### Biaxial strain in the (001) plane as a control on the mean nearest-neighbour distance of HfNb3O8 (Immm)

Using MACE-MPA-0 in MACE, we look for the biaxial strain in the (001) plane that brings the mean nearest-neighbour distance of HfNb3O8 (Immm) to 2.0274 Å, allowing a tolerance of 0.0020 Å. Calculations are available only at the following settings: -2.4, -1.6, -0.8 and 0 %.

We begin at 0 %, where the calculation yields 2.0537 Å. The current value is too high, and the physics offers a clear guide here: stretching a crystal usually moves its atoms apart. Following this, the search turns to -1.6 %, where the value is 2.0332 Å.

A straight line through the last two runs reaches the target at about -2.05 %. The nearest available setting is -2.4 %, which gives 2.0242 Å. No available setting meets the target of 2.0274 Å within the tolerance. The results for the neighbouring settings -2.4 % and -1.6 % bracket it, but both miss. Of the two, -2.4 % comes closest, giving 2.0242 Å, and linear interpolation places the target at roughly -2.12 %.